For BaSrCoNiO5 (Pmmm), the pressure giving a lattice parameter b of 5.537 Å, within 0.006 Å, is located through PBE calculations in Quantum ESPRESSO. The available settings are limited to 0, 2, 4, 6 and 8 GPa. No other values can be run.

A first calculation at 0 GPa yields 5.574 Å. The value is too high. Since pressure usually shortens the lattice parameters, the next run uses 4 GPa, which gives 5.510 Å. From a straight line through the last two points, the target lies near 2.3 GPa. At 2 GPa, the nearest setting, the result is 5.541 Å. With this result inside the tolerance, the search ends. It took three runs.

The table gives every run from the preceding steps, ordered as they were performed.

<table>
<tr><th>pressure (GPa)</th><th>b (Å)</th></tr>
<tr><td>0</td><td>5.574</td></tr>
<tr><td>4</td><td>5.510</td></tr>
<tr><td>2</td><td>5.541</td></tr>
</table>